To find the pressure at which AlB3N4 (P-6m2) has a lattice parameter c of 12.091 Å (within 0.070 Å), I ran a series of rev-vdW-DF2 calculations with VASP. Runs are only possible at 0, 2, 4 and 6 GPa, so the answer has to come from one of those settings.

A first calculation at 0 GPa comes out at 13.494 Å.

Because pressure usually shortens the lattice parameters, a result that is too high points toward 2 GPa. Running that setting gives 12.807 Å.

A straight line through the last two runs reaches the target at about 4.1 GPa. The nearest available setting is 4 GPa, which gives 12.367 Å.

Drawing a straight line through the two most recent points puts the target near 5.3 GPa, so the next run is at 6 GPa, the closest setting available, and it yields 12.042 Å.

The result is within the tolerance, which ends the search after four runs.